Target: a maximum zone-centre phonon frequency without LO shift of 113 cm⁻¹ within 9 cm⁻¹, among 9 crystals of space group P4mm. Each candidate is calculated in turn with PBE in GPAW 26.7.0.

From previous calculations, the candidates have the following bulk moduli:

| candidate | bulk modulus (GPa) |
|---|---|
| CsY2AsC | 25 |
| Cs2BrCl | 14 |
| KNaHI | 12 |
| BaCa2AsP | 28 |
| CsTlICl | 10 |
| K2Ca2BiAs | 19 |
| CsTlBrCl | 11 |
| Rb2Na2PBr | 14 |
| K2Na2PBr | 15 |

Previous results for crystals of space group P4mm mostly pair a higher bulk modulus with a higher maximum zone-centre phonon frequency without LO shift, and candidates are chosen accordingly.

Candidate 1 is KNaHI, with a maximum zone-centre phonon frequency without LO shift of 760 cm⁻¹. The value is above the target, so the next candidate has a lower bulk modulus. This is CsTlICl (10 GPa), which gives 113 cm⁻¹. Close enough to 113 cm⁻¹, so this is the crystal sought.